This search looks for the share of P replaced by As giving Y3ZnTlP4 (P-43m) a lattice parameter a of 6.6086 Å, with a tolerance of 0.0090 Å. Each run is a PBE calculation in VASP. Worth bearing in mind that runs are limited to 0, 25, 50, 75 and 100 %.

First run at 50 %: 6.5688 Å.

The value is below the target. With only one point the direction is unknown, so we try 0 %, which gives 6.4859 Å.

The last two runs, joined by a straight line, point to roughly 74 %. Running at 75 %, the nearest available, gives 6.6125 Å.

That meets the target: 75 %, with 6.6125 Å, after three runs in all.